Finding a target maximum zone-centre phonon frequency without LO shift among crystals that contain antimony

Which of these 17 crystals that contain antimony reaches a maximum zone-centre phonon frequency without LO shift of 195 cm⁻¹ within 9 cm⁻¹? Running them in turn with optB88-vdW in CP2K. Mean nearest-neighbour distance of the candidates, from earlier calculations:

| candidate | mean nearest-neighbour distance (Å) |
|---|---|
| ZnSnSb2 (P-4m2) | 2.7418 |
| GeBiSbTe4 (R3m) | 3.0547 |
| Ga2SbAs (P-4m2) | 2.5806 |
| GeSb2S4 (I-4m2) | 2.7476 |
| Ge3Sb4 (Fd-3m) | 2.7781 |
| Rb3Sb (P6_3/mmc) | 3.6940 |
| AlSb (zinc blende) | 2.7008 |
| BiSbTe2Se (R3m) | 3.0799 |
| AlGaSbP (Pmm2) | 2.4960 |
| AlSb (rock salt) | 2.9158 |
| GaIn2Sb2As (P3m1) | 2.7126 |
| In2SbAs (P3m1) | 2.7449 |
| In4BiSb3 (P-43m) | 2.9055 |
| SnBiSbTe4 (R3m) | 3.1537 |
| Al2SbAs (R3m) | 2.5433 |
| BiSbTeSe2 (R3m) | 2.9725 |
| BiSbBr6 (R3) | 2.8823 |

For crystals that contain antimony, a larger mean nearest-neighbour distance mostly goes with a lower maximum zone-centre phonon frequency without LO shift. That is from earlier results. We use it to pick the next candidate.

1. Rb3Sb first. Result: 95 cm⁻¹.
2. Under target, so smaller mean nearest-neighbour distance next. Candidate SnBiSbTe4, mean nearest-neighbour distance 3.1537 Å. Result: 151 cm⁻¹.
3. Linear estimate: mean nearest-neighbour distance near 2.7292 Å. Nearest remaining candidate is ZnSnSb2, at 2.7418 Å. Got 194 cm⁻¹.

That matches the target of 195 cm⁻¹. This is the crystal we looked for.